Worked example: finding the thickness of a film with (111) faces at which V (bcc) reaches a chosen density of states near the Fermi level

In this exercise we ask at which thickness of a film with (111) faces the density of states near the Fermi level of V (bcc) reaches 1.296 states/eV per atom, within 0.020 states/eV per atom. We answer it with PBEsol calculations in the unnamed plane-wave code. Only the settings 3.4, 7.7, 12 and 16.2 Å are open to us, so we work with these.

The first run, at 16.2 Å, gives 1.638 states/eV per atom. We began at one end of the range and got a value above the target. The search can only continue in one direction now. Trying 12 Å gives 1.624 states/eV per atom. That step helped but fell short. Going on to 3.4 Å gives 1.293 states/eV per atom. That is within the tolerance of the target, so no further runs are needed.